Using PBEsol in VASP, we will calculate the density of 10 crystals of space group C2/m that contain selenium one by one until we find one at 3.821 g/cm³, allowing a deviation of 0.200 g/cm³. As a starting point, the known mean atomic mass of every candidate is listed in the table below.

```
candidate,mean atomic mass (u)
Pb4TeSe3,149.16
Hg2Sn2Te3Se,137.55
Ca5SeS4,40.76
TiNb2VSe8,76.37
Cs3Cu8Se6,81.23
Ge3Sb2Te3Se3,98.28
Pb10SeS9,121.98
Sr2TaAlSe6,85.70
Sn4Te2SeS,105.13
Na2CdSnSe4,74.12
```

Since earlier results for crystals of space group C2/m that contain selenium show that a higher mean atomic mass mostly comes with a higher density, the mean atomic mass gives us a hint about where to look.

1. We begin with Pb10SeS9. Its calculated density is 7.803 g/cm³.
2. That is too high, so next is a crystal with a lower mean atomic mass: Ca5SeS4, at 40.76 u. It gives 2.944 g/cm³.
3. That falls short, so the next candidate is Na2CdSnSe4, with a higher mean atomic mass of 74.12 u. Its result is 5.168 g/cm³.

So far the search has not found a match. From the results and the rule that guided the search, the crystal we want should have a mean atomic mass between 40.76 u and 74.12 u, yet none of the remaining candidates falls in that range. The closest result came from Ca5SeS4, with 2.944 g/cm³.